Selecting from crystals that contain strontium by band gap

Which of 16 crystals that contain strontium has a band gap of 3.80 eV, within 0.20 eV? The band gap is calculated with PBE in GPAW, one candidate at a time. The crystal structures were relaxed beforehand with PBEsol.

Each candidate comes with a known mean atomic mass:

| candidate | structure | mean atomic mass (u) |
|---|---|---|
| SrCa | Pmma | 63.8 |
| SrHfBr2 | P-3m1 | 106.5 |
| BaSrHgAs2 | P3m1 | 115.1 |
| Sr2SeSO6 | Pm | 38.2 |
| Sr2TaGaO6 | P4/mcc | 52.2 |
| SrPd2As2 | P4/nmm | 90.1 |
| SrCaHf2O6 | P4/mmm | 58.1 |
| BaSrHfTiO6 | F-43m | 54.7 |
| BaSrTiSnO6 | P4mm | 48.8 |
| SrCa | R-3m | 63.8 |
| SrRuO3 | I4/mcm | 47.3 |
| Sr2HfTiO6 | Amm2 | 49.8 |
| SrHfO3 | I4/mcm | 62.8 |
| SrLiIn3P4 | P-43m | 62.5 |
| SrNiTeO | Cmcm | 72.5 |
| BaSrTi2O6 | Fm-3m | 41.7 |

Within crystals that contain strontium, mean atomic mass and band gap mostly move in opposite directions in earlier results, with a higher mean atomic mass giving a smaller band gap. This guides which candidate comes next.

The search starts with SrHfBr2, which gives 0.00 eV.

That lies below the target. Choosing a lower mean atomic mass leads to SrCaHf2O6, at 58.1 u, which gives 3.77 eV.

This crystal is the one that was looked for, so the search ends here.